The aim is to identify the biaxial strain in the (10-10) plane for which the strain normal to the plane of MgZnO2 (R3m) equals −2.008 % to within 0.200 %. This is addressed by calculations with SIESTA at the PBE level. Only the settings -2, -1, +1 and +2 % could be sampled in the runs.

The first calculation, at −1 %, gives 1.075 %.

The last value was found to be too high. This points to the side of +1 %, because a crystal that is stretched in a plane usually gets thinner across it, and a value of −1.146 % was obtained with that setting.

Assuming a linear dependence between the last two points, the target would be reached at about +1.8 %. At +2 %, the nearest setting available, −2.131 % is obtained.

Since the deviation from −2.008 % is within the tolerance, this setting was accepted and the search was terminated after three runs.